We want to find, among 12 crystals of three elements, a crystal whose density is 5.804 g/cm³, allowing 0.200 g/cm³. The density is calculated for one candidate after another with revPBE in the unnamed plane-wave code. For every candidate we already have the mean atomic mass, and the table gives it.

```json
[
  {"candidate": "Nb2VSi6", "structure": "C222", "mean atomic mass (u)": 45.0},
  {"candidate": "Al3As2P", "structure": "Cmc2_1", "mean atomic mass (u)": 43.6},
  {"candidate": "FePdB2", "structure": "Pmn2_1", "mean atomic mass (u)": 46.0},
  {"candidate": "HfGe5N8", "structure": "Pm", "mean atomic mass (u)": 46.7},
  {"candidate": "Zr4Co7Ge6", "structure": "Im-3m", "mean atomic mass (u)": 71.4},
  {"candidate": "LaTiO3", "structure": "cubic perovskite", "mean atomic mass (u)": 47.0},
  {"candidate": "ZnGeN2", "structure": "Pna2_1", "mean atomic mass (u)": 41.5},
  {"candidate": "LiGaO2", "structure": "R-3m", "mean atomic mass (u)": 27.2},
  {"candidate": "In2SbP", "structure": "P-4m2", "mean atomic mass (u)": 95.6},
  {"candidate": "LiAlO2", "structure": "R-3m", "mean atomic mass (u)": 16.5},
  {"candidate": "SrZrO3", "structure": "I4/mcm", "mean atomic mass (u)": 45.4},
  {"candidate": "SrHfO3", "structure": "I4/mcm", "mean atomic mass (u)": 62.8}
]
```

In earlier results for crystals of three elements, the mean atomic mass and the density mostly rise together: a higher mean atomic mass tends to come with a higher density. This informs which candidate we take. First we calculate SrHfO3 and obtain 7.312 g/cm³. We are above the target, so we move to a lower mean atomic mass and take Al3As2P (43.6 u). The result is 3.159 g/cm³. The straight line through the two most recent results meets the target at a mean atomic mass near 55.8 u. So LaTiO3 is next, at 47.0 u, and it gives 6.194 g/cm³. Too high. The next candidate, Nb2VSi6, has a lower mean atomic mass of 45.0 u and gives 5.231 g/cm³. The value falls short, so we go to HfGe5N8, whose mean atomic mass of 46.7 u is higher. We obtain 5.661 g/cm³. So this is the crystal in question, and no further candidates need to be checked.